Calculations with SevenNet-0 in SevenNet 0.13.0 were run one candidate at a time to find which of 13 crystals that contain aluminium had a Young's modulus of 177 GPa, within 9 GPa. The mean nearest-neighbour distance of each candidate was already known from earlier calculations and is listed below.

| candidate | structure | mean nearest-neighbour distance (Å) |
|---|---|---|
| AlCu4Si | P-6m2 | 2.4282 |
| Ca2TaAlO6 | P4/mmm | 2.0551 |
| AlIn5P6 | Cm | 2.5094 |
| Sc4AlGaN6 | P4/mmm | 2.1343 |
| Al4CoAgRu2 | R-3m | 2.4910 |
| YAl2InN4 | P-42m | 2.0210 |
| Al2Ga2Sb3As | Cm | 2.5860 |
| AlGaCdS4 | P2 | 2.3260 |
| Al4SiSnO10 | Amm2 | 1.8433 |
| AlIn3Au2Sb6 | C222 | 2.7556 |
| LaScAlBiO6 | R3 | 2.0539 |
| Al2Tl2SO3 | R-3m | 2.2073 |
| Al2In2SiO8 | C2/m | 1.8816 |

Among crystals that contain aluminium, earlier results indicated that the Young's modulus was mostly lower where the mean nearest-neighbour distance was larger. The search was guided by this.

First, AlGaCdS4 was calculated, giving a Young's modulus of 50 GPa.

That was too low, so a crystal with a smaller mean nearest-neighbour distance came next: Al2In2SiO8, whose mean nearest-neighbour distance was 1.8816 Å. It gave 162 GPa.

Since the value was too low, the next candidate had a smaller mean nearest-neighbour distance. This was Al4SiSnO10, with a mean nearest-neighbour distance of 1.8433 Å, and it gave 226 GPa.

At this point the search was ended. The results gathered over three runs and the rule behind the search indicated a mean nearest-neighbour distance between 1.8433 Å and 1.8816 Å for the wanted crystal, but no candidate that had not yet been tried lay there. The closest value recorded was 162 GPa, found for Al2In2SiO8.